# A crystal with a chosen mean nearest-neighbour distance among crystals of space group R3m

This entry follows a search among 10 crystals of space group R3m for a mean nearest-neighbour distance of 2.003 Å, to within 0.040 Å. Each candidate was calculated in turn with WC in Quantum ESPRESSO.

The table below gives the mean atomic mass of each candidate, which is known beforehand.

| candidate | mean atomic mass (u) |
|---|---|
| B2PN | 17 |
| TiMoC | 52 |
| Cd2TeSe | 108 |
| AgAsO3 | 46 |
| BaSrNCl | 69 |
| B2AsN | 28 |
| SrTiO3 | 37 |
| GeTe | 100 |
| LaAgNCl | 74 |
| B2SbN | 39 |

The choice is guided by earlier results for crystals of space group R3m. In these, crystals with a higher mean atomic mass mostly also have a larger mean nearest-neighbour distance.

A first calculation for B2AsN yields a mean nearest-neighbour distance of 1.715 Å. Too low, so we looked for a higher mean atomic mass. The choice is TiMoC, whose mean atomic mass is 52 u, and the result is 2.093 Å. A straight line through the last two results puts the target at a mean atomic mass of about 46 u. Of the crystals left, AgAsO3 comes nearest (46 u), and it gives 1.827 Å. Result: none. Judging by the results so far and the search rule, the mean atomic mass of the wanted crystal should be between 46 u and 52 u. No candidate left to try has a mean atomic mass in that range. The best result, 2.093 Å, belongs to TiMoC.